We want to find the strain along [110] under uniaxial stress at which AlAgSe2 (I-42d) has a uniaxial stress of -0.69 GPa, give or take 0.09 GPa. To get there, we run PBEsol in VASP. The runs are limited to -1.6, -0.8, +0.8 and +1.6 %, with nothing in between.

Our first run is at +1.6 %, and it comes out at 0.87 GPa. So far the result is too high. The physics helps here: more stretching needs more tensile stress. Following that, we pick -0.8 %, which comes out at -0.44 GPa. A linear estimate based on the last two runs says about -1.26 %. The nearest setting we have is -1.6 %, giving -0.89 GPa. So the search ends without a match. The settings -1.6 % and -0.8 % sit next to each other and bracket -0.69 GPa, yet both miss the tolerance. The best we have is -1.6 % with -0.89 GPa, and interpolating linearly puts the target at roughly -1.24 %.